The task is to identify which of 13 crystals that contain carbon has a Young's modulus within 10 GPa of 241 GPa, calculating the Young's modulus with MACE-MPA-0 in MACE for one candidate at a time. Values of formation energy from earlier calculations are available for all candidates and are shown in the following table.

```
candidate	formation energy (eV/atom)
Ta2VCN2 (Pm)	-0.652
TaSi5SnC5 (Cm)	0.137
GeSn4C3 (P-43m)	0.691
Si5Sn2C (Cm)	0.271
ScCo3C (Pm-3m)	-0.278
ZnFe6HgC2 (Fm-3m)	0.117
Si9SnC2 (P3)	0.203
RuMoSiC (P3m1)	-0.086
Zr4CN3 (Pmmm)	-1.579
ZrMoCS (P-6m2)	-0.791
HfVAlC (P-6m2)	-0.562
HfV2CN2 (P3m1)	-1.024
Zr2NbCN2 (Pm)	-0.929
```

Within crystals that contain carbon, earlier results link a higher formation energy to a lower Young's modulus in most cases. Candidates are chosen with this in mind.

We start with ZrMoCS: 175 GPa. Too low. Next is HfV2CN2, whose formation energy is lower at -1.024 eV/atom. Result: 342 GPa. The last two results, on a straight line, place the target near a formation energy of -0.883 eV/atom. We take Zr2NbCN2, the closest of the rest at -0.929 eV/atom, and obtain 247 GPa. The search therefore ends: this is the crystal sought.